Workflow record: density of WMo2 (CdI2 type) controlled by biaxial strain in the (0001) plane

For WMo2 (CdI2 type), the biaxial strain in the (0001) plane was sought at which the density equalled 12.61 g/cm³ to within 0.03 g/cm³. The runs used EAM in LAMMPS 22 Jul 2025. Only the settings 0, +1.2, +2.4 and +3.6 % were available for the runs.

Starting at 0 %, the calculated value was 13.16 g/cm³.

The run left the value too high. As stretching a crystal usually lowers its density, the setting was moved to +2.4 %, and the result was 12.80 g/cm³.

From the last two runs, a linear estimate placed the target near +3.7 %. The nearest available setting, +3.6 %, gave 12.61 g/cm³.

This value was accepted as within the tolerance, which ended the search.